# Which pressure gives GeO2 (rutile) the wanted minimum direct gap

The question is at which pressure the minimum direct gap of GeO2 (rutile) reaches 3.9 eV, within 0.1 eV. I answered it with HSE06@PBE calculations in GPAW. Before these calculations, the structures had been relaxed with PBEsol. We can run the calculations at 0, 4, 8 and 16 GPa and at no other setting.

The first run is at 0 GPa and gives 3.4 eV. The opening run was at the limit of the settings and gave too low a value. All other settings are therefore on the same side, and 4 GPa came next. It returned 3.6 eV. Drawing a straight line through the last two results gives roughly 10.0 GPa. The next run is at 8 GPa, the nearest available setting, and gives 3.9 eV. That is within the tolerance, so the search stops here.